The question here is the share of Ag replaced by Au at which the lattice parameter a of Ag (P6_3/mmc) comes to 2.8833 Å, within 0.0007 Å. It is answered by calculations with EAM in LAMMPS 22 Jul 2025. Calculations can be done at 0, 2.78, 6.25 and 25 % and at no other setting.

A first calculation at 25 % yields 2.8705 Å. A value that is too low at the outermost setting leaves a single direction open. The search therefore continues with 6.25 % and obtains 2.8838 Å. With this value the target of 2.8833 Å is met, and no further run is needed.